The question here is which of 12 crystals that contain silver has a bulk modulus of 110.5 GPa, within 4.0 GPa. The bulk modulus is calculated with PET-OMat-S in UPET 0.3.1, for one candidate at a time.

For each of the candidates, the formation energy has been determined in previous calculations. The values are as follows.

\begin{tabular}{lrr}
\hline
candidate & structure & formation energy (eV/atom) \\
\hline
Li2ZnAg4Pb & R-3m & -0.1679 \\
CoAgGe2 & Pmc2\_1 & 0.0006 \\
CuAgHgSiTe4 & I-4 & -0.1158 \\
Mn6AlAgC2 & P4/mmm & -0.0976 \\
CrAgS2 & R3m & -0.4840 \\
In2NiCu4Ag & Pm & 0.0179 \\
NiAg2Ru & P4/mmm & 0.4780 \\
TaAl2Ag & I4/mmm & 0.1212 \\
TiAl2Ag & I-4m2 & -0.1719 \\
Li2Ag2Sn2Sb3As & Fmm2 & -0.1603 \\
Ca3Ag3AsP2 & P-6 & -0.7649 \\
GaCu4Ag2Sn & Amm2 & 0.0149 \\
\hline
\end{tabular}

Among crystals that contain silver, a higher formation energy has mostly gone together with a higher bulk modulus in earlier results. The search makes use of this tendency.

1. Taking CrAgS2 as the first candidate, we obtain a bulk modulus of 73.7 GPa.
2. Since the result falls short of the target, we turn to a higher formation energy and take Li2ZnAg4Pb, with -0.1679 eV/atom, which gives 57.5 GPa.
3. The result for Li2ZnAg4Pb departs from the target, against the rule of thumb, which makes clear that the formation energy is not all that counts. The search proceeds nonetheless. Being too low, this points towards a higher formation energy. The candidate NiAg2Ru, with a formation energy of 0.4780 eV/atom, gives 132.5 GPa.
4. To bring the result down, a crystal with a lower formation energy is chosen, namely TaAl2Ag at 0.1212 eV/atom, and it yields 121.8 GPa.
5. The value is above the target, and the next candidate is therefore In2NiCu4Ag, whose formation energy of 0.0179 eV/atom is lower. Its result is 109.7 GPa.

This is the crystal that was sought, and the search ends here.